The target is a uniaxial stress of -4.82 GPa ± 1.00 GPa for SiC (P3m1). The required strain along [1-100] under uniaxial stress is found from r2SCAN runs in VASP 6.6.1. Calculations are available only at -2, -1, +1 and +2 %.

We begin at -2 % and obtain -10.23 GPa. The current value is too low, and more stretching needs more tensile stress. The search therefore moves to +1 %, with 4.94 GPa. Linear estimation puts the target at about -0.9 %. The nearest setting available is -1 %, giving -5.06 GPa. This is within tolerance of the target, and no further runs are needed.

The complete sequence of runs is given in the following table.

```
strain (%)  uniaxial stress (GPa)
-2                         -10.23
1                            4.94
-1                          -5.06
```